One candidate at a time, LDA calculations in CP2K 2026.2 give the surface energy of 14 films with (110) faces, until one reaches 1.97 J/m² within 0.08 J/m².

From earlier calculations, the candidates have the following mean nearest-neighbour distances.

| candidate | crystal structure | film | mean nearest-neighbour distance (Å) |
|---|---|---|---|
| CdAg(110) | CsCl type | 7.0 Å | 2.83 |
| Al4Cu(110) | I4/mmm | 6.0 Å | 2.63 |
| InBi(110) | zinc blende | 7.1 Å | 2.88 |
| CoSi2(110) | fluorite | 3.8 Å | 2.25 |
| ZnNi2Cu(110) | Heusler | 6.0 Å | 2.38 |
| InN(110) | zinc blende | 3.6 Å | 2.04 |
| Sn(110) | I4_1/amd | 4.1 Å | 2.86 |
| TiSnS4(110) | Imma | 7.5 Å | 2.36 |
| CdSe(110) | zinc blende | 6.5 Å | 2.58 |
| BAs(110) | zinc blende | 16.9 Å | 2.03 |
| ZrNiSn(110) | half-Heusler | 10.7 Å | 2.53 |
| ScNi2Sb(110) | Heusler | 6.5 Å | 2.57 |
| MoSiGe(110) | I4mm | 11.5 Å | 2.54 |
| ZrN(110) | rock salt | 11.4 Å | 2.19 |

Earlier results for films with (110) faces show that those with a larger mean nearest-neighbour distance mostly have a lower surface energy, which guides the choice.

We start with TiSnS4(110), which gives 0.48 J/m².

The value is below the target. A candidate with a smaller mean nearest-neighbour distance, BAs(110) at 2.03 Å, gives 1.90 J/m².

This lies within tolerance, so this crystal is the one sought.